The aim is the pressure giving GaB3PN3 (Pmm2) a mean nearest-neighbour distance of 1.5593 Å, within 0.0005 Å, found by GFN1-xTB calculations in tblite 0.8.0. The computed data cover only the settings 0, 2, 4 and 8 GPa.

At 4 GPa the result is 1.5580 Å. With the current value too low, the search moves to 2 GPa, because pressure usually brings the atoms closer together. This setting gives 1.5607 Å. No available setting reaches the target of 1.5593 Å. The neighbouring settings 2 GPa and 4 GPa give results on either side of it, but neither lies within the tolerance. The closest is 4 GPa, with 1.5580 Å, and a straight line between the two results reaches the target at about 3.0 GPa.